Among 15 crystals that contain tantalum, a crystal with a density of states near the Fermi level of 0.919 states/eV per atom is sought, within a tolerance of 0.030 states/eV per atom. Each candidate is calculated in turn, with PBEsol in VASP 6.6.1. The candidates and their volume per atom, as obtained in earlier calculations, are as follows.

| candidate | structure | volume per atom (Å³) |
|---|---|---|
| TaNb4N5 | Cm | 10.65 |
| TiTaMo2 | Imm2 | 15.93 |
| HfTaN | P31m | 13.90 |
| TaCr2CN2 | P3m1 | 8.97 |
| TaVN2 | Pmm2 | 9.59 |
| TaRuSn2O6 | Fm-3m | 12.47 |
| Ta2Mo | P-3m1 | 16.80 |
| TaTeO | Pmn2_1 | 17.65 |
| TiTa2 | Cmcm | 17.19 |
| TaSiSn | P3_212 | 17.29 |
| Ta4Ru2N3 | C2/m | 12.52 |
| TiTaSe4 | Cmmm | 22.36 |
| TiTaPb2O6 | P4/mmm | 12.63 |
| TiTa2N3 | Amm2 | 10.31 |
| TaNbMoP3 | P-6 | 15.05 |

Previous results for crystals that contain tantalum point to a common tendency, namely that a larger volume per atom mostly accompanies a higher density of states near the Fermi level. This informs the choice.

1. Starting with TiTaMo2, the result was 0.853 states/eV per atom.
2. As the value is too low, the search moved to a larger volume per atom, choosing Ta2Mo (16.80 Å³). The calculation gave 0.910 states/eV per atom.

This identifies the crystal in question, and no further candidates were examined.